### How the in-plane stress of W2Te2SeS (P3m1) responds to biaxial strain in the (0001) plane

The target is an in-plane stress of -3.0 GPa for W2Te2SeS (P3m1), with a tolerance of 0.6 GPa. The setting varied is the biaxial strain in the (0001) plane. Each run uses r2SCAN+D3(BJ) in VASP. Calculations could be carried out at -3, -1.5, +1.5 and +3 % and at no other settings.

Run one is at -3 %, with a result of -7.1 GPa. The value obtained so far is too low. Since more stretching needs more tensile stress, the search moves to +1.5 %. This run gives 3.0 GPa. A linear estimate from the last two points puts the target near -1.2 %. We run at -1.5 %, the closest setting available. The result is -3.3 GPa. The result falls within the tolerance. In total, the search took three runs.